# Finding the pressure that gives GaInSbAs (R3m) a chosen mean nearest-neighbour distance

We want the pressure at which GaInSbAs (R3m) has a mean nearest-neighbour distance of 2.5266 Å, give or take 0.0040 Å, and find it with PET-OMat-S in UPET. The set of possible runs is fixed: 0, 2, 4 and 6 GPa.

A first calculation at 0 GPa yields 2.5881 Å. The value so far is too high. Since pressure usually brings the atoms closer together, the next run moves to 2 GPa, which gives 2.5558 Å. From a straight line through the last two runs, the target should lie near 3.8 GPa. A run at 4 GPa, the nearest setting on offer, gives 2.5288 Å. That is close enough to the target of 2.5266 Å, and the search stops after three runs.